## Matching a required ionisation energy within films that contain tellurium

The task in this entry is to find, among 13 films that contain tellurium, one whose ionisation energy is 5.76 eV within 0.07 eV. Each candidate is calculated separately with PBEsol in VASP.

The following table collects the band gaps of the candidates, taken from earlier calculations.

| candidate | crystal structure | film | band gap (eV) |
|---|---|---|---|
| MgCd3Te4(11-20) | R3m | 4.6 Å | 2.18 |
| BiSb3Te4Se2(010) | Cm | 4.2 Å | 1.25 |
| Ge4SnTe5(010) | Cm | 8.4 Å | 0.47 |
| Cd2TeSe(100) | P4/nmm | 8.3 Å | 0.86 |
| Ag4TeSe(010) | Pc | 8.7 Å | 0.48 |
| Cd4Te2SeS(010) | Cm | 8.8 Å | 1.38 |
| LaCuTeO(100) | P4/nmm | 4.1 Å | 0.80 |
| Pb2TeS(110) | P4/mmm | 9.4 Å | 0.15 |
| Mg2TeS(11-20) | P3m1 | 4.3 Å | 2.60 |
| Cd5TeSe2S2(100) | Imm2 | 4.3 Å | 2.02 |
| SiTe2(110) | I-42d | 6.7 Å | 1.01 |
| Zn2Cd2TeS3(11-20) | P3m1 | 6.1 Å | 1.83 |
| BaTe(110) | rock salt | 19.7 Å | 1.17 |

Among films that contain tellurium, a larger band gap has mostly gone with a higher ionisation energy in earlier results. I let this guide which candidate to try.

The first candidate is Ge4SnTe5(010), and its ionisation energy comes out as 4.56 eV. To bring the value up I take Zn2Cd2TeS3(11-20), whose band gap of 1.83 eV is larger. It yields 5.59 eV. On a straight line through the last two results the target lies at a band gap of about 2.05 eV, so I go to Cd5TeSe2S2(100), which comes nearest among the rest at 2.02 eV. It yields 5.76 eV. With this result the crystal matches the target, and I stop.